The task is to find a strain along [001] under uniaxial stress for Si3Ge2PbC2 (Pm). At that strain along [001] under uniaxial stress, the volume per atom should be 17.385 Å³, within 0.020 Å³. Calculations with PBE in VASP 6.6.1 answer this. The settings at which a calculation may be performed are restricted to -1, 0, +1 and +2 %.

Start at +1 %. The result is 17.584 Å³. So far the result was too high. It is known that stretching a crystal usually gives it more volume. That pointed to -1 % as the next setting. The run gave 17.373 Å³. The value is close enough to the target. No further runs are needed. Between the runs, the value 17.385 Å³ is reached at roughly -0.89 %. This comes from interpolation.